The search ran over 14 crystals that contain yttrium, looking for a formation energy of −1.1604 eV/atom within 0.0800 eV/atom. Candidates were calculated one after another with SevenNet-l3i5 in SevenNet. The table below gave the mean nearest-neighbour distance for every candidate, taken from earlier calculations.

\begin{tabular}{lrr}
\hline
candidate & structure & mean nearest-neighbour distance (Å) \\
\hline
YAlIn2O6 & R3 & 2.03 \\
YOF & P4/nmm & 2.34 \\
Y2TaNbO8 & C222 & 2.03 \\
YScTa2O8 & C2 & 1.97 \\
LuYMgO4 & I4mm & 2.02 \\
YAlO3 & R-3c & 1.98 \\
YSc4Al2N7 & I4mm & 2.11 \\
YScAl2O6 & R32 & 1.95 \\
Y2AuO4 & I4/mmm & 2.20 \\
YAlGe & I4\_1md & 2.67 \\
YScAl2N4 & P2/m & 2.15 \\
LiYZrHfO6 & I-4 & 2.16 \\
Y4AsClO4 & C2/m & 2.38 \\
Y4PN3 & Pm-3m & 2.57 \\
\hline
\end{tabular}

Earlier results for crystals that contain yttrium showed that those with a larger mean nearest-neighbour distance mostly had a higher formation energy. We used that to guide the choice.

We picked YAlO3 to start with, and it came out at −3.2848 eV/atom.

It was too low, so we went for a crystal with a larger mean nearest-neighbour distance. That was Y4AsClO4, at 2.38 Å, and it came out at −2.9487 eV/atom.

With the result below the target, we chose YAlGe, which had a larger mean nearest-neighbour distance at 2.67 Å, and got −0.6272 eV/atom.

Joining the last two results with a straight line, we put the target at a mean nearest-neighbour distance of roughly 2.60 Å. We took Y4PN3, the closest one left at 2.57 Å, and got −1.4550 eV/atom.

Here is how this one ended. We were aiming for −1.1604 eV/atom, and by then the results and the search rule had narrowed the mean nearest-neighbour distance to the range from 2.57 Å to 2.67 Å. None of the candidates still untried fell inside it, so the search stopped. The closest value came from Y4PN3, with −1.4550 eV/atom.